Finding the pressure that gives MoSnS4 (Cmmm) a target lattice parameter a

For MoSnS4 (Cmmm), we search for the pressure that gives a lattice parameter a of 8.009 Å within 0.006 Å, using r2SCAN in VASP. A run is possible at 0, 1, 2 and 3 GPa, and at no setting in between or beyond.

The first run, at 0 GPa, gives 8.047 Å. The current value is too high, and pressure usually shortens the lattice parameters. The search therefore continues with 2 GPa, where it finds 7.969 Å. The last two runs, joined by a straight line, point to about 1.0 GPa. The closest available setting, 1 GPa, gives 8.006 Å. With this result inside the tolerance, the search is complete.